Task: among 13 crystals of space group P3m1, find one with a minimum direct gap of 1.57 eV (tolerance 0.05 eV). Method: r2SCAN+D3(BJ), in the unnamed plane-wave code, one candidate per run.

The volume per atom of each candidate is known from earlier calculations:

| candidate | volume per atom (Å³) |
|---|---|
| Zn3Te2Se | 26.1 |
| SnSeS | 24.6 |
| Ga3InTe4 | 31.7 |
| AlAgSe2 | 21.0 |
| Ga8Se5S3 | 23.4 |
| YScGaN3 | 11.6 |
| In8Se5S3 | 28.4 |
| Al8Se5S3 | 23.7 |
| W2MoS6 | 17.9 |
| PTeI | 29.7 |
| AlGa2SbAs2 | 24.6 |
| Ga4TeSeS2 | 24.4 |
| AlAgTe2 | 26.5 |

Trend for crystals of space group P3m1 from earlier results: larger volume per atom, mostly smaller minimum direct gap. The candidates are chosen accordingly.

1. Starting with AlAgSe2, the minimum direct gap comes out as 1.64 eV.
2. The result exceeds the target. Next: Ga8Se5S3, whose volume per atom is larger (23.4 Å³). Result: 1.60 eV.

The result matches the target 1.57 eV, so this is the crystal looked for. The search stops after two runs.